This search looks for a crystal among 14 crystals of space group Cm whose longitudinal speed of sound comes to 4.670 km/s, to within 0.100 km/s. Each is calculated in turn with PET-OMAD-S in UPET.

For each candidate, mean nearest-neighbour distance is already known from earlier calculations:

| candidate | mean nearest-neighbour distance (Å) |
|---|---|
| Ga2In3As5 | 2.53 |
| Al5Sb4As | 2.60 |
| Si4Ge3SnC2 | 2.08 |
| GaB4As5 | 2.10 |
| Sc4GaInN6 | 2.19 |
| Si2Ge3C | 2.12 |
| Na2MgSnSe3S | 2.55 |
| AlIn2BAs4 | 2.32 |
| Be3Cd5Te8 | 2.58 |
| Ga3In3Sb2AsP3 | 2.48 |
| MgZn3Hg2Se6 | 2.50 |
| GeSn2TeSe3 | 2.78 |
| Si4Ge4SnC | 2.23 |
| Mg2Cd2Se3S | 2.53 |

For crystals of space group Cm, a larger mean nearest-neighbour distance has mostly gone with a lower longitudinal speed of sound in earlier results. That trend steers the selection. Starting with Si4Ge4SnC, the longitudinal speed of sound comes out as 5.619 km/s. Result too high. Next candidate AlIn2BAs4, mean nearest-neighbour distance 2.32 Å, larger than before. Result 4.628 km/s. This crystal is the one the search was looking for.